Minimum direct gap of Bi3Se4Br (C2/m) as a function of strain along [010] under uniaxial stress

The aim is to find the strain along [010] under uniaxial stress at which Bi3Se4Br (C2/m) has a minimum direct gap of 0.92 eV, within 0.01 eV. The minimum direct gap is calculated with PBEsol in GPAW 26.7.0. Calculations are available only at -1.6, -0.8, 0, +0.8 and +1.6 %.

At 0 %, the first run yields 0.96 eV.

The result is too high. With only one point the direction is unknown, so the next run is at +0.8 %, giving 0.92 eV. The target value 0.92 eV is reached within the tolerance, which ends the search.